### Which of the crystals of space group Pmmm that contain manganese has the wanted shear modulus

We search 13 crystals of space group Pmmm that contain manganese for a shear modulus of 23.3 GPa, within 1.0 GPa. Candidates are calculated one by one with SevenNet-l3i5 in SevenNet 0.13.0. The table below shows the formation energy of each candidate, as found in earlier calculations.

```
candidate      formation energy (eV/atom)
MnFe2Co5Pt4                         -0.15
MnFe2Pd5Pt4                         -0.19
MnCoNiPt                            -0.14
MnFeCo2Ni2Pd2                        0.03
MnFeNiPt                            -0.18
Mn3Ni7PdPt                          -0.11
MnFeNiPd                            -0.05
MnCoNiPd                            -0.02
MnFe2Ni5Pt4                         -0.21
MnFeCoPt                            -0.16
ScZrVMn                              0.09
MnFeNi2                             -0.06
Mn3Fe9Co4                           -0.03
```

In crystals of space group Pmmm that contain manganese, a higher formation energy tends to come with a lower shear modulus. Earlier results show this, and it steers the next pick.

We start with MnCoNiPd, which gives 64.8 GPa. Since the value is too high, the next candidate has a higher formation energy. That is ScZrVMn, with 0.09 eV/atom. Its result is 23.6 GPa. The target was 23.3 GPa, and this crystal meets it. We stop after two runs.